I search 13 crystals of two elements for a minimum direct gap of 5.352 eV, allowing 0.200 eV. One candidate at a time, I compute the minimum direct gap with PBE in GPAW. Before these calculations, I relaxed the crystal structures with PBEsol.

I use the known mean atomic mass of the candidates, given in the following table.

```
candidate    structure  mean atomic mass (u)
Ag2S              Cmcm                 82.60
BeS        zinc blende                 20.54
SiO2          P6_3/mmc                 20.03
HfO2              C2/m                 70.16
CO2             P3_121                 14.67
GeO2              Pa-3                 34.88
OsSb2             Pnnm                144.58
CO2             P3_221                 14.67
BaCl2             Pnma                 69.41
MnF2            rutile                 30.98
Sc2O3             R-3c                 27.58
MgO          rock salt                 20.15
TiO2            P3_221                 26.62
```

In earlier results for crystals of two elements, the minimum direct gap is mostly smaller when the mean atomic mass is higher. This tells me which candidate to try.

1. First I calculate CO2 (P3_121): 6.431 eV.
2. The value is too high, so the next candidate is GeO2, with a higher mean atomic mass of 34.88 u. It yields 1.004 eV.
3. A straight line through the last two results puts the target at a mean atomic mass of about 18.69 u. Of the crystals left, SiO2 comes nearest (20.03 u), and it gives 5.443 eV.

With this I have found the crystal for the target of 5.352 eV after three runs.